## Finding a crystal with the required band gap among crystals that contain magnesium

The band gap is to be 1.97 eV, within 0.20 eV, for one of 11 crystals that contain magnesium. Candidates are calculated singly with HSE06@PBE, using GPAW 26.7.0. The crystal structures had previously been relaxed with PBEsol. The mean atomic mass, already known for each candidate, is listed below.

| candidate | structure | mean atomic mass (u) |
|---|---|---|
| NaLaMg4Bi4 | P2/m | 109.5 |
| LaMg2TaO6 | C2/m | 46.4 |
| MgZn3O4 | Pm-3m | 35.6 |
| MgAl2O4 | spinel | 20.3 |
| Mg2Zn2OF6 | Pmmn | 28.1 |
| Mg3ZnSe4 | P-6m2 | 56.8 |
| MgCdHgTe3 | P3m1 | 120.0 |
| SrMgSe2 | R-3m | 67.5 |
| MgAg2SiS4 | I-4 | 49.5 |
| MgZnCd3Te5 | Cm | 106.5 |
| MgZn2Cd2O5 | Cm | 46.0 |

Earlier results for crystals that contain magnesium show that those with a higher mean atomic mass mostly have a smaller band gap. This guides the choice.

We begin with SrMgSe2, which gives 3.20 eV. Too high, so MgZnCd3Te5 is tried next, with its higher mean atomic mass of 106.5 u. Result: 1.85 eV. That is close enough to the target, so this crystal is the answer.